The question is which of 10 crystals that contain lutetium has a band gap of 4.61 eV. A tolerance of 0.10 eV is allowed. Each candidate is calculated one at a time with r2SCAN in GPAW. Each candidate's formation energy was calculated before. The values are listed here.

```
candidate          formation energy (eV/atom)
Lu2Y2S5O (C2)                          -2.564
Lu2Ga8Co (P4/mmm)                      -0.477
LuScS3 (Pnma)                          -2.175
LaLuYAlO6 (R3)                         -3.512
LuTaO4 (Imm2)                          -3.385
CsLuS2 (R-3m)                          -2.114
La2LuAlO6 (R3)                         -3.463
LuNb2AlO8 (Cm)                         -3.167
LuAlO3 (Imma)                          -3.535
Lu2BeP2S (P-6m2)                       -1.207
```

We limit the rule to crystals that contain lutetium. For these, earlier results show that a higher formation energy mostly means a smaller band gap. The next candidate is chosen accordingly.

We start with CsLuS2. The result is 2.44 eV. The value is too low. We choose LuAlO3, whose formation energy is lower, at -3.535 eV/atom. It returns 5.19 eV. Draw a straight line through the last two points. It meets the target near a formation energy of -3.235 eV/atom. LuNb2AlO8 is closest, at -3.167 eV/atom, and yields 3.59 eV. A straight line through the last two results puts the target at a formation energy of about -3.402 eV/atom. Among those left, LuTaO4 comes nearest, at -3.385 eV/atom. It gives 2.68 eV. LuTaO4 breaks the rule of thumb. Its result moved away from the target. The formation energy does not settle the matter alone. We keep searching. Since the value falls short of the target, LaLuYAlO6 comes next, with a lower formation energy of -3.512 eV/atom. It gives 4.57 eV. That is the crystal we wanted. The search took five runs.